**Adjusting the biaxial strain in the (001) plane to reach a target mean nearest-neighbour distance in LaInCu2O4 (C2/m)**

At which biaxial strain in the (001) plane does the mean nearest-neighbour distance of LaInCu2O4 (C2/m) reach 1.957 Å? We allow a tolerance of 0.001 Å and find the answer with PBE calculations in the unnamed plane-wave code. It helps to know from the start that runs are possible only at -2, -1, 0, +1 and +2 % and at no setting in between.

We begin at +1 %. This first run gives 1.951 Å.

The value so far is too low. We know that stretching a crystal usually moves its atoms apart, so the next setting should lie on the side this points to. We try +2 %, which gives 1.958 Å.

This is close enough to the target of 1.957 Å, so the search ends after two runs.